Calculations with PBE+D3(BJ) in VASP were used to find the pressure at which the density of VWAs2Cl2 (P-6m2) came to 7.821 g/cm³, to within 0.030 g/cm³. Runs were available for 0, 2, 4 and 6 GPa, and only for these.

The search began at 0 GPa, which gave 7.258 g/cm³. It is known that pressure raises the density. With the value too low, 4 GPa was chosen next and gave 7.675 g/cm³. Taking a straight line through the previous two runs, the target lay at about 5.4 GPa. 6 GPa was the nearest setting available and gave 7.839 g/cm³. The result lay within the tolerance of the target, so no further runs were made.

All runs are collected in the table below, in the sequence in which they were performed.

\begin{tabular}{lr}
\hline
pressure (GPa) & density (g/cm³) \\
\hline
0 & 7.258 \\
4 & 7.675 \\
6 & 7.839 \\
\hline
\end{tabular}